Finding a crystal with a target density among crystals that contain oxygen

Out of 14 crystals that contain oxygen, which one has a density of 7.672 g/cm³, to within 0.200 g/cm³? I calculated the candidates one by one with PBEsol in VASP. Here is the mean atomic mass of every candidate, which is already available.

| candidate | mean atomic mass (u) |
|---|---|
| LaAgW2O8 (C2/m) | 61.87 |
| NaLaTa2O6 (P4/mmm) | 61.98 |
| Ba2AuClO2 (R-3m) | 89.85 |
| SiGeO4 (Pmma) | 27.45 |
| KLaSn2O6 (P4/mmm) | 51.14 |
| Ca2MnNiO6 (P4/mmm) | 28.98 |
| Zr3NbO8 (Pmmm) | 41.21 |
| Y4SO5 (P2_12_12) | 46.77 |
| LiGa2AgO4 (P3m1) | 39.78 |
| Fe2SnPbO6 (P4/mmm) | 53.36 |
| Sr2ZrSnO6 (Fm-3m) | 48.12 |
| KCuO (I4/mmm) | 39.55 |
| CoNiPd2O4 (P2/m) | 49.31 |
| Ca2NiMoO6 (Fm-3m) | 33.08 |

Earlier results show that, for crystals that contain oxygen, those with a higher mean atomic mass mostly have a higher density. The choice of candidates follows this.

1. I started with Ca2NiMoO6, whose density comes out as 4.812 g/cm³.
2. That falls short, so the next candidate is LaAgW2O8, with a higher mean atomic mass of 61.87 u. Its result is 7.545 g/cm³.

With this result the crystal counts as a match for 7.672 g/cm³, and no further candidates need to be checked.